Goal: a mean nearest-neighbour distance of 2.2099 Å (within 0.0006 Å) for Zr3TiNb2N6 (Pm), to be reached by adjusting the strain along [100] under uniaxial stress. All runs used PBE in VASP 6.6.1. Settings available for the runs: 0, +1, +2 and +3 %. Nothing in between could be run.

Run 1 was made at 0 % and gave 2.1972 Å.

Result too low. Because stretching a crystal usually moves its atoms apart, the search moved to +2 %, which returned 2.2054 Å.

A straight line through the last two runs reached the target at about +3.1 %. The nearest available setting was +3 %, which gave 2.2096 Å.

That met the target within the tolerance. The search was closed after three runs.